**Searching crystals that contain sulfur for a target density**

The search covers 10 crystals that contain sulfur and looks for a density of 3.7 g/cm³ ± 0.1 g/cm³. Each candidate gets its own PBE+D3(BJ) calculation in VASP 6.6.1. The following list shows the mean atomic mass, known for all candidates.

```
candidate	structure	mean atomic mass (u)
Nb3SnS8	R3m	54.5
TaNbTe2S2	P-6m2	98.9
Al2Ga5InS8	P3m1	48.4
ReSnSe3S	P3m1	95.6
SnSO	P4/nmm	55.6
Ti2NbWS8	P-6m2	52.4
V2Se2S	P-3m1	58.4
In4SeS3	P3m1	79.3
TiS2	P-3m1	37.3
WMo3Se2S6	P3m1	68.5
```

In crystals that contain sulfur, a higher mean atomic mass usually comes with a higher density, according to earlier results. The search relies on this.

The candidate Ti2NbWS8 goes first and gives 4.8 g/cm³.

The value is too high. Next comes TiS2, with a lower mean atomic mass of 37.3 u, and it gives 3.5 g/cm³.

The result stays under the target. The next candidate, Al2Ga5InS8, has a higher mean atomic mass (48.4 u) and gives 3.7 g/cm³.

The result for Al2Ga5InS8 comes out at 3.7 g/cm³, close enough to 3.7 g/cm³, and ends the search.